### Finding a target volume per atom among crystals of four elements

Calculations with PBE in VASP 6.6.1 are used to identify which of 11 crystals of four elements reaches a volume per atom of 19.962 Å³, within 1.000 Å³, by taking the candidates one at a time. Below, the candidates are listed together with their mean atomic mass, which is already known.

```
candidate    structure  mean atomic mass (u)
Cs2Cd3As2Se     P6/mmm                103.98
K4AgAuBi2         C2/m                109.90
AlGa5PN5            Cm                 39.72
InB5Sb5As           Cm                 71.05
HfTi3VN5            Cm                 44.31
Pr4Ga6In6Co      Im-3m                101.75
Sr2TiPbO6       P4/mmm                 52.63
Mg2FeIr5B2      P4/mbm                108.72
TiNbW2C4          Pmm2                 69.56
SrHfSb2S2         P4mm                 95.62
Zr3Cr3Si5Sn       Immm                 57.40
```

Earlier results for crystals of four elements show that those with a higher mean atomic mass mostly have a larger volume per atom as well. This trend guides the choice of which candidate to try next.

For the first candidate, SrHfSb2S2, the volume per atom is found to be 24.673 Å³. That result is too high, so a crystal with a lower mean atomic mass comes next: InB5Sb5As, whose mean atomic mass is 71.05 u. It gives 19.971 Å³. This crystal is therefore the one the search was looking for.